The task is to find the pressure at which TiNiGe (half-Heusler) has an isotopically pure lattice thermal conductivity at 300 K of 29.9 W/(m K). A result within 0.5 W/(m K) counts. We use PBEsol in VASP. Our choice is limited to 0, 3, 6 and 12 GPa. Any other setting is outside what we can compute.

We begin with a run at 0 GPa. It returns 27.2 W/(m K). We started at the extreme setting. The value was too low. So we can only move in one direction, and 6 GPa comes next. It gives 32.3 W/(m K). Draw a straight line through the last two runs. It reaches the target at about 3.2 GPa. The nearest available setting is 3 GPa. It gives 29.7 W/(m K). That meets the tolerance. No further runs are needed.